The aim is to find the share of Ti replaced by Ge at which TiO2 (P6_222) has a volume per atom of 19.605 Å³ (tolerance 0.200 Å³). Calculations were run with PBEsol in VASP 6.6.1. The available settings are limited to 0, 33.3, 66.7 and 100 %.

At 66.7 %, the starting point, the result is 17.693 Å³.

Too low so far. To establish the direction, a second point is taken at 100 %, which yields 16.426 Å³.

That moved away from the target. Going the other way, to 0 %, yields 19.706 Å³.

With 19.706 Å³ at 0 %, the condition is satisfied and the search ends after three runs.

By interpolation, the value of exactly 19.605 Å³ corresponds to roughly 3.3 %.